The band gap of Se (P3_121) depends on the biaxial strain in the (0001) plane. The aim is a value of 0.93 eV, within 0.02 eV. The runs use SCAN in GPAW. Before these calculations, all structures were relaxed with PBE+D3(BJ). Calculations are available only at 0, +1.5, +3 and +4.5 %.

At 0 %, the first run gives 0.68 eV. The first run used an extreme setting. Its value was too low. Only settings on one side remain. The next run uses +1.5 %. It gives 0.81 eV. The last two runs define a straight line. It meets the target at about +2.9 %. The next run is at +3 %, the nearest available setting, and gives 0.94 eV. This value is close enough to the target. The search is complete.